It was to be found which of 11 crystals that contain zirconium reaches a formation energy of -0.891 eV/atom, within 0.100 eV/atom. For this, the candidates were calculated one at a time with PBEsol, using GPAW.

Earlier calculations have already provided the mean nearest-neighbour distance of every candidate. These values are listed here:

\begin{tabular}{lrr}
\hline
candidate & structure & mean nearest-neighbour distance (Å) \\
\hline
ZrTi3Ni4Sn4 & P-43m & 2.552 \\
ZrTiSn2S8 & C2/m & 2.484 \\
SrZrSb2 & R-3m & 3.004 \\
Zr3Si3N8 & R3 & 1.811 \\
ZrZnNi4 & F-43m & 2.489 \\
BaZr2SnO6 & Pmm2 & 2.147 \\
MgZrInRu & P4mm & 2.801 \\
Zr2HfNbO8 & I-42m & 2.033 \\
Zr2TiN3 & P2\_1/m & 2.182 \\
ZrTa & P-3m1 & 2.949 \\
ZrSiGe2O8 & P2/m & 1.878 \\
\hline
\end{tabular}

Earlier results for crystals that contain zirconium show that those with a larger mean nearest-neighbour distance mostly have a higher formation energy, and this was used to guide the choice of candidates.

1. A value of -0.316 eV/atom was obtained for MgZrInRu, the first candidate.
2. Too high a result was obtained, and the next candidate, ZrTi3Ni4Sn4, was picked for its smaller mean nearest-neighbour distance of 2.552 Å. Its result is -0.630 eV/atom.
3. By a linear estimate through the last two results, the target lies at a mean nearest-neighbour distance of about 2.345 Å. Among the remaining candidates, ZrTiSn2S8 is closest, at 2.484 Å, and gave -0.891 eV/atom.

This crystal is therefore the one that was looked for, and the search was ended there.